## Elastic constant C11 across crystals that contain nitrogen

The aim is an elastic constant C11 of 313.46 GPa, within 20.00 GPa, among 13 crystals that contain nitrogen. Each candidate gets its own PBE calculation in VASP 6.6.1. Earlier calculations already give the formation energy of every candidate, listed below.

| candidate | structure | formation energy (eV/atom) |
|---|---|---|
| TiWN | P31m | -0.852 |
| Sc3AlN4 | Pm-3m | -1.621 |
| Hf3TiC2N2 | P4mm | -1.379 |
| B3PN2 | I-4m2 | -0.496 |
| ScInN2 | P4/nmm | -0.772 |
| In4AsN3 | P-43m | 0.189 |
| ScGa3N4 | Pm-3m | -0.398 |
| TaN | I4_1md | -1.119 |
| LiPbN | P4_2/mmc | 0.208 |
| Si2PbN4 | I-42d | -0.244 |
| AlB2N3 | I-4m2 | -0.992 |
| Sc3InN4 | R-3m | -1.334 |
| YGaN2 | P4/mmm | -0.641 |

Within crystals that contain nitrogen, earlier results mostly pair a higher formation energy with a lower elastic constant C11. The selection follows this.

1. Sc3InN4 is calculated first and gives 382.59 GPa.
2. Too high. Next is TaN, which has a higher formation energy (-1.119 eV/atom), giving 730.58 GPa.
3. TaN moves the value away from the target, contrary to the rule of thumb. The formation energy alone does not decide the outcome, so the search continues. With the value too high, In4AsN3 comes next for its higher formation energy of 0.189 eV/atom, and it gives 124.70 GPa.
4. The linear estimate from the last two results is a formation energy of about -0.219 eV/atom. Of the crystals left, Si2PbN4, at -0.244 eV/atom, is nearest, and it gives 279.17 GPa.
5. The two most recent results, joined by a straight line, point to a formation energy of roughly -0.340 eV/atom. ScGa3N4, with -0.398 eV/atom, is the nearest remaining candidate, and its calculation gave 309.34 GPa.

This is the crystal we were looking for, so the search stops here.